# The ionisation energy of films with (100) faces compared with a target value

The task is to find, among 9 films with (100) faces, one with an ionisation energy of 5.77 eV, to within 0.06 eV. Each candidate is calculated separately with HSE06 in the unnamed plane-wave code.

The following table collects the band gap of the candidates from earlier calculations.

| candidate | crystal structure | film | band gap (eV) |
|---|---|---|---|
| Cd3Hg2SeS4(100) | I-4m2 | 8.3 Å | 1.78 |
| Al2CuAgTe4(100) | I-42m | 9.1 Å | 1.42 |
| Mg2AlAgS4(100) | I-42m | 14.2 Å | 2.50 |
| Ba2MgAs2(100) | Cmc2_1 | 9.1 Å | 1.03 |
| AlAgHg2S4(100) | I-42m | 11.5 Å | 2.25 |
| Ag2GeTeS2(100) | Imm2 | 6.2 Å | 1.52 |
| CdHgS2(100) | Pna2_1 | 3.6 Å | 2.29 |
| ZnP2(100) | Pna2_1 | 13.8 Å | 2.17 |
| Ag3AsS4(100) | Pmn2_1 | 15.5 Å | 2.17 |

Within films with (100) faces, the ionisation energy has mostly been higher where the band gap is larger, according to earlier results. This rule, limited to films with (100) faces, steers the choice of candidates.

The search starts with Ag3AsS4(100), which gives 6.39 eV. That is too high, so the next candidate has a smaller band gap: Cd3Hg2SeS4(100), with 1.78 eV. It gives 6.10 eV. A linear estimate through the last two results gives a band gap of about 1.34 eV. Next is Al2CuAgTe4(100), with 1.42 eV, the closest among the remaining candidates. The result is 5.57 eV. The last two points, on a straight line, reach the target at a band gap near 1.56 eV. The nearest candidate still untried is Ag2GeTeS2(100) (1.52 eV), which gives 5.80 eV. With this result the search is complete, and this is the crystal that was looked for.